We want to find the biaxial strain in the (001) plane at which SiGeSn2O8 (P2/m) has a density of 6.173 g/cm³, give or take 0.020 g/cm³. The runs use rigid-ion Morse in LAMMPS. You can choose from 0, +1.5, +3 and +4.5 %. Other settings cannot be run.

The first run, at 0 %, gives 6.227 g/cm³. The result so far is too high. Since stretching a crystal usually lowers its density, the next run moves to +3 %, which gives 6.035 g/cm³. A linear estimate from the last two runs suggests +0.8 %. The nearest setting on offer is +1.5 %, and it gives 6.129 g/cm³. The search ends without a match. The target 6.173 g/cm³ lies between the results for 0 % and +1.5 %, which are neighbouring settings, but neither result is within the tolerance. The closest is +1.5 %, with 6.129 g/cm³. A straight line between the two results reaches the target at about +0.8 %.

Here is the full list of runs described above, from first to last.

| strain (%) | density (g/cm³) |
|---|---|
| 0 | 6.227 |
| 3 | 6.035 |
| 1.5 | 6.129 |